# Solution: tuning the density of NbCr2 (cubic Laves) through the share of Cr replaced by Mo

Question: for which share of Cr replaced by Mo is the density of NbCr2 (cubic Laves) equal to 8.170 g/cm³, within 0.060 g/cm³? I settle it with calculations at the HSE12s level in the unnamed code. The settings available to me are 0, 25, 75 and 100 %, and nothing in between.

A first run at 100 % yields 9.393 g/cm³. Starting from the extreme setting gave a value that is too high, so I move inward to 25 %. The result is 8.457 g/cm³.

I draw a straight line through the last two results. It meets the target near 2 %, so I run at 0 %, the closest setting, and get 8.139 g/cm³. I am now within the tolerance of the target and stop after three runs.

The table below lists every run I made, in the order I made them.

```
share replaced (%)  density (g/cm³)
100                           9.393
25                            8.457
0                             8.139
```